Finding the thickness of a film with (110) faces that gives Sr2SeS (P4/mmm) a chosen band gap

Target: a band gap of 2.47 eV for Sr2SeS (P4/mmm), within 0.01 eV, reached by adjusting the thickness of a film with (110) faces. Method: PBE, in Quantum ESPRESSO. Calculations are available only at the following settings: 6.2, 9.3, 12.4 and 15.5 Å.

The first run, at 12.4 Å, gives 2.44 eV. A second run at 15.5 Å is needed, as the value is too low and one point alone cannot show which way to go. It yields 2.40 eV. Since the step led away from the target, the direction is reversed and 9.3 Å is tried. It yields 2.48 eV. The deviation from the target is now within the tolerance. The search therefore ends after three runs.